## Finding the biaxial strain in the (0001) plane that gives Ga2SiTe (P3m1) a target mean nearest-neighbour distance

The task is to find the biaxial strain in the (0001) plane at which Ga2SiTe (P3m1) has a mean nearest-neighbour distance of 2.493 Å, within 0.002 Å. Calculations with PET-OMat-S+D3(BJ) in UPET provide the answer. You can run the calculation only at -1, 0, +1 and +2 %.

You start at 0 % and obtain 2.482 Å. So far the result is too low. We know that stretching a crystal usually moves its atoms apart. This tells us which side to search, and the next run uses +2 %, which gives 2.503 Å.

The last two runs, joined by a straight line, suggest about +1.0 %. The closest available choice is +1 %, and it yields 2.492 Å. The run at +1 % gives 2.492 Å, close enough to 2.493 Å. You stop here after three runs.